Among 12 crystals that contain zirconium, we want one whose formation energy comes to −0.591 eV/atom, within 0.100 eV/atom. The calculations use PBE in GPAW, one candidate at a time. Each candidate's mean nearest-neighbour distance is known from earlier calculations, as shown in this table:

\begin{tabular}{lrr}
\hline
candidate & structure & mean nearest-neighbour distance (Å) \\
\hline
Zr3HfC4 & Pm-3m & 2.35 \\
CaZrIn3Sn3 & P4mm & 3.21 \\
Zr6Sn2B & P-62m & 2.79 \\
ZrHfTi2Mo2N6 & Pm & 2.12 \\
Sr3ZrSn2O9 & Cmmm & 2.21 \\
SrZrO3 & I4/mcm & 2.21 \\
ZrGe & NiAs type & 2.79 \\
KScZr2O6 & P4/mmm & 2.19 \\
PbZrO3 & Amm2 & 2.10 \\
ZrGa8 & I4/mmm & 2.91 \\
ZrVMnOs & F-43m & 2.68 \\
ZrAlSiC & R3m & 2.32 \\
\hline
\end{tabular}

We can use a trend seen in earlier results for crystals that contain zirconium. Those with a larger mean nearest-neighbour distance mostly have a higher formation energy, which tells us where to look.

Our first candidate, ZrGa8, gives −0.092 eV/atom. Since the result is too high, the next candidate should have a smaller mean nearest-neighbour distance. We take Zr6Sn2B (2.79 Å) and get −0.494 eV/atom. Zr6Sn2B meets the target with −0.494 eV/atom, after two runs.